# Biaxial strain in the (001) plane required for a target volume per atom in YNiSb (half-Heusler)

The question considered is which biaxial strain in the (001) plane brings the volume per atom of YNiSb (half-Heusler) to 19.70 Å³, with a tolerance of 0.05 Å³. It is answered by PBEsol calculations in GPAW. Calculations are available only at the following settings: -3.6, -2.4, -1.2 and 0 %.

The search begins at -1.2 %, where the result is 20.10 Å³.

As stretching a crystal usually gives it more volume, and the value obtained so far was too high, the search continued with -2.4 %. The result was 19.73 Å³.

This value lies within the tolerance of the target, and the search stops after two runs.